### Screening of crystals that contain phosphorus for a given maximum zone-centre phonon frequency without LO shift

This report covers a search among 12 crystals that contain phosphorus for a maximum zone-centre phonon frequency without LO shift of 286.8 cm⁻¹ within 4.0 cm⁻¹. Each candidate is calculated separately with optB88-vdW in CP2K.

The candidates and their mean nearest-neighbour distances, as obtained in earlier calculations, are listed here.

| candidate | structure | mean nearest-neighbour distance (Å) |
|---|---|---|
| AlGaSbP | Pmm2 | 2.50 |
| Al4As3P | P-43m | 2.43 |
| SrPCl | I4mm | 2.57 |
| In3As2P | I-4m2 | 2.65 |
| NbP | I4_1md | 2.55 |
| BaPCl | I4mm | 2.62 |
| AlGa2As2P | I-4m2 | 2.44 |
| In5As4P | Imm2 | 2.65 |
| LiZnP | half-Heusler | 2.50 |
| Ca2PCl | R-3m | 2.88 |
| AlIn2Sb2P | I-4m2 | 2.67 |
| GaP | zinc blende | 2.39 |

The choice of candidates follows a trend seen earlier for crystals that contain phosphorus. Where the mean nearest-neighbour distance is larger, the maximum zone-centre phonon frequency without LO shift is mostly lower.

Ca2PCl is calculated first and gives 278.4 cm⁻¹. Too low. Moving to a smaller mean nearest-neighbour distance, In3As2P (2.65 Å) is calculated and yields 285.6 cm⁻¹. The search ends here with this crystal. Total: two runs.